# Screening films that contain indium by ionisation energy

We want a crystal among 13 films that contain indium whose ionisation energy is 5.219 eV to within 0.030 eV. Each candidate is calculated separately with PBE in VASP 6.6.1.

Known band gaps from earlier calculations, one per candidate:

```
candidate	crystal structure	film	band gap (eV)
AlIn2As2N(100)	Imm2	7.7 Å	0.2
In3Sb2As(100)	Imm2	4.6 Å	1.2
YSc3Al2In3N9(010)	–	7 Å, Al at the surface	0.8
InCuO2(11-20)	R-3m	10.1 Å	0.2
Ga2In3As2P3(010)	Cm	4.1 Å	1.8
Sc4AlInN6(010)	Cmmm	6.7 Å	1.0
Ga4InAs5(100)	Imm2	4.1 Å	1.5
In5As4P(100)	I-4m2	4.3 Å	1.4
AlInCu2O4(11-20)	P-3m1	6.2 Å	0.5
InCuTe2(11-20)	P3m1	8.8 Å	0.3
GaInBAs3(11-20)	P3m1	3.9 Å	1.5
In2AsP(100)	Pmn2_1	4.3 Å	1.7
AlGaInAs3(11-20)	P3m1	6.3 Å	0.5
```

Earlier results for films that contain indium show that those with a larger band gap mostly have a higher ionisation energy. This guides the choice.

1. The first calculation, for AlGaInAs3(11-20), gives an ionisation energy of 5.108 eV.
2. This is too low, so the next candidate has a larger band gap: Sc4AlInN6(010), at 1.0 eV. It gives 3.685 eV.
3. The result for Sc4AlInN6(010) moved away from the target, against the rule of thumb, so the band gap is not all that counts. The search continues. Since the value falls short of the target, we pick Ga2In3As2P3(010), with a larger band gap of 1.8 eV. Its result is 5.328 eV.
4. The last two results, joined by a straight line, point to a band gap of roughly 1.7 eV. Among those left, In2AsP(100) is closest at 1.7 eV, and its result is 5.249 eV.

With this result, the crystal fits the target of 5.219 eV, and no further candidates are needed. The search took four runs.